**HfMoO5 (C2): setting the volume per atom by pressure**

For HfMoO5 (C2), runs with PBE in SIESTA search for the pressure that brings the volume per atom to 11.7 Å³, within 0.1 Å³. Sampling is restricted to 0, 2, 4 and 8 GPa, with nothing in between.

With 0 GPa as the starting point, the value is 12.6 Å³. So far the result is too high. Because pressure lowers the volume per atom, the search turns to 2 GPa. The run there gives 12.4 Å³. Drawing a straight line through the last two points puts the target near 9.0 GPa, so 8 GPa comes next and gives 11.7 Å³. This falls within the tolerance, so the search for 11.7 Å³ ends with three runs.

All runs described above are listed below in the order in which they were made.

```
pressure (GPa)	volume per atom (Å³)
0	12.6
2	12.4
8	11.7
```